## Target change in volume per atom of Ti2NbMoN4 (P4/mmm): search over pressure

At which pressure does the change in volume per atom of Ti2NbMoN4 (P4/mmm) reach −2.3 %, within 0.1 %? Calculations with PET-OMat-S in UPET answer this. No settings other than 2, 4, 6 and 8 GPa are available for runs.

At 2 GPa the result is −0.8 %.

Run one, at the limit of the range, gave too high a value, which leaves the settings on one side. Of these, 6 GPa is next and yields −2.3 %. That is close enough to the target, so the search stops here.